The aim is to find, among 9 crystals that contain antimony, one with a Debye temperature of 217.06 K, to within 8.00 K. Candidates are calculated one after another with PBEsol, using the unnamed code. Earlier calculations give the following values of volume per atom for the candidates.

```
candidate       structure  volume per atom (Å³)
Al7Sb6As              R3m                  28.2
Ga2SbAs              P3m1                  25.6
Ga5SbAsP3             R3m                  22.2
In5SbAsP3             R3m                  27.7
Al5SbAsP3             R3m                  22.5
AlGa2Cd3Sb3Te3         Cm                  31.2
Sc2NbSbO8              Cm                  13.6
Ga6Sb3AsP2           Pmm2                  24.5
Ga3In2Sb5             R3m                  31.0
```

To choose among the candidates, we use what earlier results show for crystals that contain antimony: a larger volume per atom mostly comes with a lower Debye temperature.

1. The search begins with Al7Sb6As, whose Debye temperature is 290.81 K.
2. That is above the target, so the next candidate has a larger volume per atom: AlGa2Cd3Sb3Te3, at 31.2 Å³. It gives 206.92 K.
3. Through the last two results a straight line suggests a volume per atom near 30.8 Å³. Ga3In2Sb5, at 31.0 Å³, is the nearest of the remaining candidates and gives 221.62 K.

So this crystal meets the target 217.06 K, and no further candidates need to be checked.